Problem: at which strain along [010] under uniaxial stress does the volume per atom of ZnCu2SnSeS3 (P1) reach 20.770 Å³, within 0.009 Å³? We answer this with r2SCAN calculations in VASP. Calculations are available only at the following settings: 0, +1.2, +2.4 and +3.6 %.

The first run, at 0 %, gives 20.594 Å³. Recall that stretching a crystal usually gives it more volume. The value so far being too low, the next run takes +2.4 %, and the result is 20.712 Å³.

Next, a straight line through the two latest points suggests about +3.6 %. The nearest available choice, +3.6 %, yields 20.771 Å³. With this result inside the tolerance, the search ends after three runs.